# Target volume per atom of Si2GeC (Cm): scan over pressure

At which pressure does the volume per atom of Si2GeC (Cm) come to 13.7 Å³, within 0.1 Å³? Runs with PET-OMat-S in UPET 0.3.1 were made to find out. No runs were possible between or beyond the listed settings, which were 0, 4, 8 and 16 GPa.

The run at 0 GPa came first and gave 15.4 Å³. So far the value had been too high. It is known that pressure lowers the volume per atom. On that basis 8 GPa was chosen next, and it gave 14.4 Å³. The last two runs, joined by a straight line, met the target near 13.6 GPa. The next run used 16 GPa, as near as was available, and gave 13.7 Å³. The result fell within the tolerance, and no further runs were needed.